Aim: find the number of layers at which SnS2 (CdI2 type) has a band gap of 1.439 eV, within 0.009 eV, using PBEsol+D3(BJ) in GPAW. Structures come from an earlier relaxation with PBE+D3(BJ). Settings are limited to 1, 2, 3 and 4 layers.

First run at 1 layer: 1.496 eV.

Because the first run already sits at the end of the available range and its result is too high, the search continues on the one remaining side with 2 layers, which yields 1.437 eV. The target, 1.439 eV, is reached within tolerance, so the search ends here after two runs.